We search for the pressure at which the mean nearest-neighbour distance of LiGa2Pd (Heusler) reaches 2.597 Å within 0.005 Å, using PBEsol calculations in VASP. The available settings are limited to 0, 5, 10 and 15 GPa.

The first run, at 10 GPa, gives 2.564 Å.

The current value is too low. Since pressure usually brings the atoms closer together, the next run uses 5 GPa and gives 2.596 Å. The result meets the target of 2.597 Å within the tolerance, so the search stops after two runs.